The biaxial strain in the (100) plane is adjusted until the volume per atom of Ga2AsP (Cm) lies within 0.06 Å³ of 20.94 Å³. Each run uses r2SCAN as implemented in VASP. Only the settings -3, -2, -1 and 0 % are accessible in the calculations.

The initial setting is 0 %. It gives 21.44 Å³. The value obtained so far was too high. It is known that stretching a crystal usually gives it more volume. The next run therefore used -1 %, on the side this points to. It gave 21.12 Å³. Following a straight line through the two latest results, the target should lie near -1.6 %. The run is made at -2 % and yields 20.82 Å³. The target of 20.94 Å³ is not reached within the tolerance by any available setting. It lies between the results for -2 % and -1 %, which are neighbours in the range. The result for -2 % is nearer, at 20.82 Å³. A linear estimate puts the target at about -1.6 %.